### Picking a crystal with a set volume per atom from crystals that contain tin

Calculations with LDA, run in SIESTA, are made one candidate at a time to find which of 12 crystals that contain tin reaches a volume per atom of 28.4 Å³, within 0.6 Å³. For every candidate, the mean atomic mass is known in advance and given below.

\begin{tabular}{lr}
\hline
candidate & mean atomic mass (u) \\
\hline
BaZrNbSnO6 (P4mm) & 53.6 \\
TiSnSe4 (P2\_1/m) & 80.4 \\
Sn2SeS3 (Pmc2\_1) & 68.8 \\
Ba2TiSnO6 (Amm2) & 53.7 \\
SiSn (Cm) & 73.4 \\
TiSnBr6 (Fm-3m) & 80.8 \\
GeSnO4 (I4\_1/a) & 42.6 \\
Ge3Sn (R3m) & 84.1 \\
MgSnSeC (R3m) & 58.5 \\
MoSn2Te6 (R-3) & 122.1 \\
SnBi2P2I2 (R3m) & 121.8 \\
Mg2SnPBr3 (P4/mmm) & 62.6 \\
\hline
\end{tabular}

Among crystals that contain tin, a higher mean atomic mass mostly goes with a larger volume per atom, according to earlier results. The search uses this to choose the next candidate.

Calculating TiSnSe4 first gives a volume per atom of 23.2 Å³.

This is too low, so a crystal with a higher mean atomic mass is tried next: Ge3Sn, whose mean atomic mass is 84.1 u. It gives 25.6 Å³.

Since the value is too low, we turn to SnBi2P2I2, with a higher mean atomic mass of 121.8 u. The result is 28.1 Å³.

With this result, the search has found its crystal after three runs.